### Matching a target transverse speed of sound within a set of crystals that contain magnesium

The task is to pick, from 10 crystals that contain magnesium, a crystal whose transverse speed of sound is 1.71 km/s, within 0.09 km/s. The transverse speed of sound is computed with PET-MAD-S 1.6 in UPET, one candidate after another. Each candidate's mean atomic mass is known beforehand and shown below.

| candidate | mean atomic mass (u) |
|---|---|
| Mg3Hg2S5 (I-4m2) | 63.44 |
| K3Mg2CdF9 (P-3m1) | 29.95 |
| Mg4Hg2Te3Se3 (P3m1) | 93.18 |
| NaMgF3 (cubic perovskite) | 20.86 |
| Mg2Pb (CdI2 type) | 85.27 |
| MgZrAlIr (F-43m) | 83.68 |
| MgHgTeSe (P3m1) | 107.87 |
| CaLiMg2 (P4/mmm) | 23.91 |
| MgHf3N4 (Pm-3m) | 76.98 |
| MgZn2BeTe4 (P3m1) | 84.31 |

Earlier results show that, for crystals that contain magnesium, those with a higher mean atomic mass mostly have a lower transverse speed of sound. The choice of candidates follows this. I started with K3Mg2CdF9, whose transverse speed of sound comes out as 3.24 km/s. Since the result is too high, I moved to a crystal with a higher mean atomic mass, namely MgHf3N4 (76.98 u), which gives 3.92 km/s. The rule of thumb fails for MgHf3N4, whose result is further off. The mean atomic mass is only part of the picture, so the search continues. Since the result is too high, I moved to a crystal with a higher mean atomic mass, namely MgHgTeSe (107.87 u), which gives 1.43 km/s. That is too low, so the next candidate should have a lower mean atomic mass: Mg4Hg2Te3Se3, with 93.18 u. It gives 1.67 km/s. This crystal matches the target within tolerance, which ends the search.